Finding the pressure at which BeAl (WC type) reached a chosen mean nearest-neighbour distance

The question was at which pressure BeAl (WC type) would have a mean nearest-neighbour distance of 2.4692 Å, to within 0.0050 Å. Calculations with LDA in Quantum ESPRESSO 7.5 were used to answer it. The only settings at which runs could be carried out were 0, 4, 8, 12 and 16 GPa.

The search began at 8 GPa, with a result of 2.4492 Å. At this point the value was too low. From physics, pressure usually brings the atoms closer together. Following this, 0 GPa was run next and gave 2.5014 Å. A straight line through the last two runs reached the target at about 4.9 GPa. The nearest available setting was 4 GPa, which gave 2.4726 Å. Since this lay within the tolerance, no further runs were needed, and three runs had been made in total.

The table below gives every run that was made, in the order in which it was done.

```
pressure (GPa)  mean nearest-neighbour distance (Å)
8                                            2.4492
0                                            2.5014
4                                            2.4726
```